Candidates among crystals of space group Pm for a chosen volume per atom

Which of 9 crystals of space group Pm has a volume per atom of 16.425 Å³, to within 0.600 Å³? Each candidate is calculated in turn with PBE in VASP 6.6.1.

For each candidate, the mean atomic mass is known in advance:

```
candidate,mean atomic mass (u)
Cd3HgPd3Sn,122.0
Zn7HgSe8,80.6
Al2Ga5In3As10,74.8
Si4Ge3Sn,56.1
Ni2Pd2PtSi3,76.2
Al3GaO6,24.7
Fe3OsB4,50.1
AlGaIn6N8,56.1
HfTi2NbO8,41.3
```

For crystals of space group Pm, previous results suggest that the volume per atom is mostly larger when the mean atomic mass is higher, and the candidates are chosen with this in mind. The first calculation, for Zn7HgSe8, gives a volume per atom of 24.445 Å³. Since this lies above the target, the next candidate is Fe3OsB4, with a lower mean atomic mass of 50.1 u. It gives 8.595 Å³. This is too low, so a crystal with a higher mean atomic mass is tried next: Ni2Pd2PtSi3, whose mean atomic mass is 76.2 u. It gives 13.975 Å³. The search ended without a match. Going by the results so far and the rule that guided the search, the wanted crystal should have a mean atomic mass between 76.2 u and 80.6 u, but none of the untried candidates falls within that range. The closest result was that of Ni2Pd2PtSi3, at 13.975 Å³.